At what biaxial strain in the (111) plane does the in-plane stress of Mg3ZnTe4 (P-43m) reach 1.323 GPa, within 0.100 GPa? Calculations with TPSS in VASP answer the question. The calculations could be run only at -2, -1, +1 and +2 %.

At −1 %, the first calculation yields −0.692 GPa. So far the value is too low. Physics tells us that more stretching needs more tensile stress. That points the search toward +1 %. The run there gives 0.672 GPa. By a linear estimate, the target lies near +2.0 %. The next run uses the closest setting, +2 %. It returns 1.312 GPa. This result is close enough to the target of 1.323 GPa. The search is over after three runs.